This protocol describes a search through 10 point defects in crystals that contain gallium for a maximum gap near the Fermi level of 0.689 eV, within 0.070 eV. The candidates are calculated one by one with VASP at the PBEsol level.

The table below lists the distance to the site's neighbours of each candidate, known from earlier calculations.

```
candidate    crystal structure                                                              defect  mean distance to neighbours (Å)
Al2Ga2SbAs3              P-4m2                                          Se-doped, cell of 32 atoms                            2.565
Al2Ga5As6P                 R3m                                          Te-doped, cell of 42 atoms                            2.681
GaAlP2                    P3m1                                          Zn-doped, cell of 36 atoms                            2.340
Al2GaSb3                  Imm2                                          Sn-doped, cell of 30 atoms                            2.630
AlGaO3                     R-3                                          Sn-doped, cell of 40 atoms                            2.172
Ga3InP4                    R3m  Hg-doped, +3% biaxial strain in the (0001) plane, cell of 32 atoms                            2.524
Al3Ga3As4P2               P3m1                                                            11.1% Si                            2.353
AlGa5As2P4                P3m1                                                               5% Zn                            2.349
Al2Ga3N5                 I-4m2                                                              10% Zn                            2.010
ScGaIn2O6                   R3                                          Pb-doped, cell of 40 atoms                            2.281
```

The choice is guided by earlier results for point defects in crystals that contain gallium. In those, crystals with a larger distance to the site's neighbours mostly show a smaller maximum gap near the Fermi level. The first calculation, for AlGa5As2P4 with 5% Zn, gives 1.017 eV. That is too high, so a crystal with a larger distance to the site's neighbours is next: Al3Ga3As4P2 with 11.1% Si, with a distance to the site's neighbours of 2.353 Å. It gives 0.669 eV. That meets the target of 0.689 eV, so the search stops with this crystal.